Our candidates are 8 crystals that contain indium. The goal is a band gap of 0.275 eV, within 0.050 eV. Each calculation uses PW91 in FLEUR and covers one crystal. The structures used here come from an earlier relaxation with PBEsol. Here is the mean atomic mass of each candidate. These values are already known.

\begin{tabular}{lrr}
\hline
candidate & structure & mean atomic mass (u) \\
\hline
AlIn2Sb3 & I-4m2 & 103.65 \\
ScInN2 & C2/m & 46.95 \\
AlIn2As3 & I-4m2 & 80.23 \\
In3Sb2P & P3m1 & 103.16 \\
Sc4Al2GaInN8 & P2/m & 33.15 \\
InAu2Bi & P-6m2 & 179.44 \\
InAu3 & Pmmn & 176.43 \\
AlIn2P3 & I-4m2 & 58.26 \\
\hline
\end{tabular}

Earlier results for crystals that contain indium show that those with a higher mean atomic mass mostly have a smaller band gap. We use this to guide the choice.

1. We begin with AlIn2P3 and get 1.317 eV.
2. That is too high. So next we pick a crystal with a higher mean atomic mass: InAu3, at 176.43 u. It gives 0.000 eV.
3. The result is too low. We move to a lower mean atomic mass and take AlIn2Sb3 (103.65 u). It gives 0.193 eV.
4. Using a straight line through the last two results, we aim for a mean atomic mass near 72.73 u. The best match left is AlIn2As3, at 80.23 u. It gives 0.294 eV.

That is close enough to 0.275 eV. This crystal is the one we wanted.